## Which of the crystals of three elements has the wanted effective electron mass?

Which of 16 crystals of three elements has an effective electron mass of 0.61 mₑ, within 0.03 mₑ? The effective electron mass is calculated with r2SCAN+D3(BJ) in VASP, one candidate at a time. The table below lists the minimum direct gap of every candidate, taken from earlier calculations.

| candidate | structure | minimum direct gap (eV) |
|---|---|---|
| P2Te2S | R-3m | 0.83 |
| Sb4Se3S3 | Pmc2_1 | 1.25 |
| TiGeTe6 | C2/m | 0.50 |
| Hf2SnS6 | C2/m | 1.73 |
| SnPbBr6 | P312 | 2.12 |
| GaIn3Te4 | P3m1 | 0.57 |
| AlPSe4 | I222 | 1.81 |
| MoH3F3 | R3m | 3.47 |
| CdSnO2 | P4mm | 1.23 |
| GaB3N4 | Imm2 | 2.58 |
| B2PN | Cmm2 | 1.24 |
| BiTeI | P3m1 | 1.53 |
| In2TeSe | P6_3mc | 0.58 |
| CsPbCl3 | cubic perovskite | 2.37 |
| BiSCl | Pnma | 2.26 |
| Mg2PBr | R3m | 0.84 |

For crystals of three elements, the minimum direct gap and the effective electron mass mostly rise together in earlier results, with a larger minimum direct gap going with a larger effective electron mass. The choice below follows this. The first candidate is P2Te2S, with an effective electron mass of 0.10 mₑ. Too low. A larger minimum direct gap is needed, so BiTeI (1.53 eV) is next, giving 0.34 mₑ. Next, a linear estimate from the last two results gives a minimum direct gap of about 2.32 eV, so CsPbCl3 (2.37 eV) is calculated. It gives 0.28 mₑ. Against the rule of thumb, CsPbCl3 takes the result further from the target. Clearly minimum direct gap is not the only factor, and the search continues. With the value below the target, GaB3N4 is chosen for its larger minimum direct gap of 2.58 eV. It yields 0.61 mₑ. That is within the tolerance, so this crystal is the answer, found after four runs.